# Crystals of space group I-42d that contain selenium: which one has the wanted transverse speed of sound

We look for a transverse speed of sound of 1.88 km/s, within 0.03 km/s, among 9 crystals of space group I-42d that contain selenium. One crystal is calculated at a time. The method is MACE-MPA-0, and the program is MACE 0.3.16.

For reference, the table gives the volume per atom of all candidates. The numbers are from earlier calculations.

| candidate | volume per atom (Å³) |
|---|---|
| SiSe2 | 27.5 |
| Ga2GeSe | 24.7 |
| NaGaSe2 | 27.2 |
| GaAgSe2 | 25.8 |
| ZnCdSe2 | 26.8 |
| GeSe2 | 28.8 |
| B2SeC | 10.2 |
| LiGaSe2 | 24.2 |
| Ga2SiSe | 23.6 |

Among crystals of space group I-42d that contain selenium, a larger volume per atom usually goes with a lower transverse speed of sound. The search uses this to pick the next candidate.

The search starts with Ga2SiSe. The result is 2.31 km/s.

The value exceeds the target. The search moves to a larger volume per atom. GaAgSe2 has 25.8 Å³ and gives 1.71 km/s.

A linear estimate from the last two results points to a volume per atom near 25.2 Å³. The closest remaining candidate is Ga2GeSe (24.7 Å³). Its result is 1.88 km/s.

This matches the target of 1.88 km/s within the tolerance. The search ends with this crystal.